The minimum direct gap of Sc2PICl2 (single layer) is to reach 1.29 eV within 0.03 eV. The biaxial strain in its plane needed is found by calculations with PBEsol in VASP. The available settings are limited to -3, -1.5, 0, +1.5 and +3 %.

Starting at 0 %, the result is 0.99 eV. The result is too low, but a single run does not give the direction. At +3 %: 1.30 eV.

The search is complete after two runs, as this result lies within tolerance. The setting for exactly 1.29 eV, interpolated between runs, is about +2.90 %.